We ask at which strain along [100] under uniaxial stress the mean nearest-neighbour distance of HfVN2 (P4/mmm) reaches 2.160 Å, within 0.001 Å, and answer this with calculations using MACE-MPA-0 in MACE. We restrict the runs to -3.6, -2.4, -1.2 and 0 %, and no intermediate settings are computed.

The search starts at 0 %, where the result is 2.184 Å. The value so far is too high. Since stretching a crystal usually moves its atoms apart, the search moves to -2.4 %, which gives 2.168 Å.

A straight line through the last two runs reaches the target at about -3.6 %. The nearest available setting is -3.6 %, and it gives 2.161 Å. With 2.161 Å at -3.6 %, the search reaches its target of 2.160 Å after three runs.